Calculations with MACE-MPA-0 in MACE serve to find the biaxial strain in the (001) plane that brings the mean nearest-neighbour distance of Sr2TiRuO6 (P4/mmm) to 2.1276 Å, to within 0.0009 Å. Calculations are available only at -0.8, 0, +0.8 and +1.6 %, so the answer must be chosen from these settings.

The search begins at +1.6 % with a value of 2.1384 Å. Because stretching a crystal usually moves its atoms apart, a value that is too high calls for a move to +0.8 %. That setting gives 2.1329 Å.

A linear estimate places the target at about +0.03 %. At 0 %, the nearest available setting, the result is 2.1277 Å. This meets the target of 2.1276 Å within the tolerance, and no further runs are needed.